For Si2GeSnO8 (P2/m), the strain along [010] under uniaxial stress is to be found at which the minimum direct gap comes to 2.013 eV, with a tolerance of 0.010 eV. The runs are done with PBEsol in GPAW 26.7.0. All structures had been relaxed beforehand, with PBE. Only the settings 0, +1, +2 and +3 % can be used for the runs.

The search is started at +2 %, where 1.951 eV results. The result is too low, and the direction cannot be told from a single run. At 0 %, 2.084 eV is then found.

The last two runs are joined by a straight line, which meets the target at about +1.1 %. The nearest setting, +1 %, gives 2.018 eV. The target of 2.013 eV is reached within the tolerance. No further settings were tried.